Among 14 crystals of space group I4/mmm, one with a density of 4.691 g/cm³, within 0.400 g/cm³, is sought. Calculations use SevenNet-0 in SevenNet 0.13.0, one candidate per run. Known mean atomic mass for all candidates is listed below.

| candidate | mean atomic mass (u) |
|---|---|
| CaFe2As2 | 60.3 |
| EuZn2Ge2 | 85.6 |
| CsO2 | 55.0 |
| Nb2W3 | 147.5 |
| PrAl2Ga2 | 66.9 |
| BaCo2Ge2 | 80.1 |
| Mg4CuSe5 | 55.6 |
| Ba3SeO2 | 87.2 |
| WSi2 | 80.0 |
| Zr2Au | 126.5 |
| Ca4CI4 | 75.5 |
| SrNi2Ge2 | 70.1 |
| Pd2Pt | 136.0 |
| LiAgO | 43.6 |

Among crystals of space group I4/mmm, a higher mean atomic mass has mostly gone with a higher density in earlier results. The search uses this to choose candidates. First run: SrNi2Ge2, giving 6.421 g/cm³. The value is too high. CsO2, whose mean atomic mass is lower at 55.0 u, gives 3.743 g/cm³. From a straight line through the last two points, the target lies at a mean atomic mass of roughly 60.3 u. CaFe2As2, with 60.3 u, comes closest and gives 5.985 g/cm³. Mg4CuSe5 follows, chosen for its lower mean atomic mass of 55.6 u. Result: 4.532 g/cm³. The target is met within the tolerance, and this crystal ends the search.